For Ge5C (P-62m), the task is to find the biaxial strain in the (0001) plane at which the density comes to 5.48 g/cm³, give or take 0.01 g/cm³. The runs were done with PET-MAD-S 1.6 in UPET. Since the calculations can only be done at -1, 0, +1 and +2 %, the question really comes down to which of these settings gets closest.

The first run, at 0 %, gives 5.58 g/cm³. The current result is too high, and stretching a crystal usually lowers its density. Putting those two together, the next setting to try was +2 %. It gave 5.39 g/cm³. From the last two runs, a linear estimate gives about +1.1 %. Taking the nearest available setting, +1 %, the result is 5.48 g/cm³. Since this is within the tolerance, the search is finished, with three runs in total.